**Screening of crystals of space group I4_1/amd for a target maximum zone-centre phonon frequency without LO shift**

The search concerns which of 13 crystals of space group I4_1/amd has a maximum zone-centre phonon frequency without LO shift of 802 cm⁻¹ to within 20 cm⁻¹. Candidates are evaluated one by one using PBEsol in the unnamed plane-wave code. The mean nearest-neighbour distance of each candidate, as known from earlier calculations, is listed in the following table.

```
candidate  mean nearest-neighbour distance (Å)
HfCuN2                                   2.120
ThGeO4                                   1.861
Li2ZnO4                                  1.885
Co3Ni2Pt                                 2.470
Sc2N                                     2.203
TaB2                                     1.986
LuVO4                                    1.794
LaGe2                                    2.759
HfSiSe4                                  2.349
SnO2                                     2.063
CaHfN2                                   2.214
ZrTiC2                                   2.203
HfSiS4                                   2.205
```

Among crystals of space group I4_1/amd, a lower maximum zone-centre phonon frequency without LO shift has mostly been found together with a larger mean nearest-neighbour distance in earlier work. The selection is guided accordingly.

The search begins with Li2ZnO4, for which a maximum zone-centre phonon frequency without LO shift of 549 cm⁻¹ is calculated.

A smaller mean nearest-neighbour distance is sought next because the value is too low, and LuVO4, with a mean nearest-neighbour distance of 1.794 Å, gives 907 cm⁻¹.

Linear estimation based on the last two results indicates a mean nearest-neighbour distance of roughly 1.821 Å. The candidate nearest to this, ThGeO4 at 1.861 Å, results in 804 cm⁻¹.

The target of 802 cm⁻¹ is thus met by this crystal, and no further candidates were examined.